Screening crystals that contain oxygen for a target shear modulus

The aim is to find, among 9 crystals that contain oxygen, one with a shear modulus of 80.9 GPa within 2.0 GPa. Candidates are calculated one by one using PBEsol in the unnamed plane-wave code. Each candidate's formation energy has already been calculated. The values are summarised in the table below.

```
candidate    structure  formation energy (eV/atom)
Ca2Nb2O7          C2/m                      -2.981
NbVO4           Pmn2_1                      -2.463
CuPdO2            R-3m                      -0.471
WPbO4           I4_1/a                      -1.945
AlInO3              Cm                      -2.215
Ba3HfTi2O9        Cmm2                      -3.290
Mg4SiSnO8        F-43m                      -2.539
CaGaAsO         P6_3mc                      -1.637
La3LuZr4O14       R-3m                      -3.540
```

The choice of candidate is guided by earlier results for crystals that contain oxygen: in these, the formation energy and shear modulus mostly move in opposite directions, so a higher formation energy points to a lower shear modulus.

For the first candidate, WPbO4, the result is 25.5 GPa. As the value falls short of the target, a crystal with a lower formation energy is chosen next. This is La3LuZr4O14, at -3.540 eV/atom, and the result is 88.3 GPa. Linear estimate for the formation energy at the target: about -3.352 eV/atom. Nearest remaining candidate: Ba3HfTi2O9, at -3.290 eV/atom, giving 96.1 GPa. Against the rule of thumb, Ba3HfTi2O9 takes the value further from the target. Clearly the formation energy is not all that matters, and the search goes on. Since the value is too high, Mg4SiSnO8 is tried next because of its higher formation energy of -2.539 eV/atom. Its result is 80.1 GPa. The value is close enough to 80.9 GPa, so this is the crystal required.